The task is to find the strain along [110] under uniaxial stress at which SrZrO3 (I4/mcm) has a mean nearest-neighbour distance of 2.1977 Å, within 0.0009 Å, using PBE calculations in the unnamed code. Here the choice is restricted: a run can be set up at -3, -2, -1 and 0 %, but nowhere else.

To begin with, a calculation at −3 % yields 2.1910 Å.
It is well established that stretching a crystal usually moves its atoms apart. Given that the current value is too low, −1 % is the natural next choice, and it yields 2.2035 Å.
Going by a straight line through the last two runs, the target should be near −1.9 %. The nearest setting, −2 %, produces 2.1972 Å.
That is within the tolerance, so the search ends after three runs.